RbSr3AsSe2 (P4/mmm): adjusting the biaxial strain in the (001) plane to reach a set density

Suppose we need RbSr3AsSe2 (P4/mmm) with a density of 4.061 g/cm³, within 0.010 g/cm³. Which biaxial strain in the (001) plane achieves this? Calculations with vdW-DF-cx in SIESTA will tell. Calculations are available only at the following settings: -3, -2, -1 and 0 %.

At 0 %, the first result is 3.841 g/cm³. So far the result is too low. We know that stretching a crystal usually lowers its density. Following that, the next run uses -2 % and yields 3.985 g/cm³. The linear estimate from the last two runs is about -3.1 %. Taking the nearest setting, -3 %, we find 4.059 g/cm³. With this result inside the tolerance, the search ends after three runs.

The table below lists every run described above, in the order in which it was made.

```
strain (%)  density (g/cm³)
0                     3.841
-2                    3.985
-3                    4.059
```